The biaxial strain in the (0001) plane at which the in-plane stress of Pt2Si (P-62m) equals 4.94 GPa, to within 0.50 GPa, is found by calculations in MACE 0.3.16 with MACE-MPA-0. Runs can be carried out at -2.4, -1.2, +1.2 and +2.4 % and at no other setting.

First run: -1.2 %, result -3.19 GPa. The last result is too low, and more stretching needs more tensile stress. Accordingly, +1.2 % is tried next. It yields 2.84 GPa.

From the last two runs, a straight line puts the target near +2.0 %. Taking the closest setting, +2.4 %, gives 5.18 GPa. The deviation from the target 4.94 GPa is within the tolerance. The search ends here.